At what pressure does the net spin moment per atom of HfCoSi (half-Heusler) reach 0.00 μB, to within 0.01 μB? This question is addressed here by calculations with PBE in CP2K. The set of settings at which calculations were possible is limited to 0, 3, 6 and 12 GPa.

The starting point is 0 GPa, for which the calculation returns 0.16 μB. A value that is too high at an extreme setting leaves only one direction open. Accordingly, 6 GPa was examined next, and it gave 0.11 μB. The value approached the target without reaching it, so the setting is taken further, to 12 GPa, where the result is 0.00 μB. Since this agrees with the target of 0.00 μB to within the tolerance, the search concludes after three runs.

The runs described above are collected in the following table, in the order in which they were carried out.

```
pressure (GPa)	net moment per atom (μB)
0	0.16
6	0.11
12	0.00
```